### Finding the strain along [111] under uniaxial stress at which HfN (rock salt) reaches a target mean nearest-neighbour distance

This section seeks the strain along [111] under uniaxial stress that brings the mean nearest-neighbour distance of HfN (rock salt) to 2.2567 Å, within 0.0005 Å. The calculations are done with PBEsol in GPAW 26.7.0. Within this work, runs are possible at -1.2, 0, +1.2 and +2.4 % and at no other settings.

With 0 % as the first setting, the result is 2.2534 Å. It is known that stretching a crystal usually moves its atoms apart. With the present value too low, the next run therefore uses +2.4 %, which yields 2.2608 Å. Linear estimation from the last two runs gives about +1.1 %. Of the available settings, +1.2 % lies nearest, and it yields 2.2569 Å. This is within the tolerance, so the search ends here.